# Screening of crystals of space group P-4m2 that contain tellurium for a given lattice parameter a

This search looks for a lattice parameter a of 4.38 Å, within 0.02 Å, among 9 crystals of space group P-4m2 that contain tellurium. Each candidate is calculated in turn with LDA in CP2K 2026.2.

The mean atomic mass is already known for every candidate, as listed below.

```
candidate	mean atomic mass (u)
Zn6Te5Se	92.44
Cd2TeS	96.12
CrCuTe2	92.69
Zn2TeS	72.60
Zn6Te4SeS	84.48
MgCdTe2	97.98
Zn6Te3SeS2	76.51
ZnCd3Te4	114.13
Cd4Te3Se	113.93
```

Among crystals of space group P-4m2 that contain tellurium, those with a higher mean atomic mass mostly have a larger lattice parameter a, according to earlier results. The search uses this trend.

We compute Zn6Te3SeS2 first and obtain 4.05 Å.

The value lies below the target, so we move to a higher mean atomic mass. MgCdTe2 has 97.98 u and gives 4.56 Å.

We draw a straight line through the last two results. It places the target near a mean atomic mass of 90.40 u. The nearest remaining candidate, Zn6Te5Se at 92.44 u, gives 4.22 Å.

A straight line through the last two results puts the target at a mean atomic mass of about 95.05 u. Among the remaining candidates, Cd2TeS comes nearest, at 96.12 u. It gives 4.34 Å.

A total of four runs did not yield the wanted crystal. The search rule, together with these results, points to a mean atomic mass between 96.12 u and 97.98 u. None of the untried candidates has a mean atomic mass within these bounds. The result closest to the target was that of Cd2TeS, at 4.34 Å.